Search over biaxial strain in the (10-10) plane for a wanted volume per atom of Mg6SeS5 (P3m1)

Runs with PBEsol in VASP 6.6.1 were made to find the biaxial strain in the (10-10) plane at which Mg6SeS5 (P3m1) had a volume per atom of 23.512 Å³, within 0.040 Å³. The workflow allowed runs at -2, -1, 0, +1 and +2 % and at no other settings.

At 0 %, the first run gave 23.105 Å³. At this point the result was too low. It is known that stretching a crystal usually gives it more volume. The search therefore moved to +1 %, which gave 23.318 Å³. Following a straight line through the last two points, the target was expected at about +1.9 %. The next run, at +2 %, gave 23.533 Å³. This met the tolerance, and no further runs were needed. In total, three runs were made.